This search looks for the biaxial strain in the (001) plane that gives HfSn3O8 (C2/m) a minimum direct gap of 2.410 eV. The tolerance is 0.010 eV. Each run uses r2SCAN+rVV10 in VASP. The crystal structures were relaxed beforehand with PBEsol. Settings are fixed in advance. They are 0, +0.8, +1.6 and +2.4 %, and runs are possible at these only.

At 0 %, the first calculation gives 2.631 eV.

Run one sat at the edge of the available settings. It came out too high. The remaining candidates all lie on one side. Next is +1.6 %. Its value is 2.484 eV.

A straight line through the last two runs reaches the target at about +2.41 %. The nearest available setting is +2.4 %. It gives 2.407 eV.

This lies within the tolerance. The search took three runs.